# Target volume per atom of Ti3VO8 (Cmmm): scan over biaxial strain in the (001) plane

The task was to find the biaxial strain in the (001) plane at which the volume per atom of Ti3VO8 (Cmmm) reached 10.05 Å³, within 0.03 Å³. This was answered with calculations using PBEsol in VASP. Runs could be carried out only at -1.2, 0, +1.2 and +2.4 %.

The first run, at 0 %, gave 10.19 Å³. The result was too high, and it is known that stretching a crystal usually gives it more volume. The search therefore moved to -1.2 %, which gave 10.03 Å³. This was close enough to the target, and we stopped the search at that point.